For Zn2SeS (P3m1), I'm looking for the strain along [0001] under uniaxial stress that gives a transverse strain of 0.273 % ± 0.030 %, using PBEsol in VASP. Calculations were possible at -1, -0.5, +0.5 and +1 %, and at no other settings.

The first calculation, at +1 %, gives −0.247 %. A crystal that is stretched in one direction usually shrinks across it. Given that the value is too low, −0.5 % is the sensible next setting, and it gives 0.128 %. Drawing a straight line through the last two results puts the target near −1.08 %. I ran the nearest setting, −1 %, and got 0.256 %. This one is inside the tolerance, and the search ends with three runs.